For Ga3InO6 (Cm), we search for the share of Ga replaced by Al that brings the band gap to 3.1 eV, allowing a deviation of 0.1 eV. All runs use PBEsol in Quantum ESPRESSO 7.5. Only the following settings are available for runs: 0, 33.3, 66.7 and 100 %.

The run at 66.7 % comes first and gives 2.8 eV.
The value is below the target. With only one run we do not yet know the direction, so we try 33.3 % and obtain 2.2 eV.
That step led away from the target, so we go to the other side, to 100 %, and find 3.1 eV.
Since this is within the tolerance, the search is finished after three runs.

For reference, all runs are collected in the following table in the order they were made.

```
share replaced (%)  band gap (eV)
66.7                          2.8
33.3                          2.2
100                           3.1
```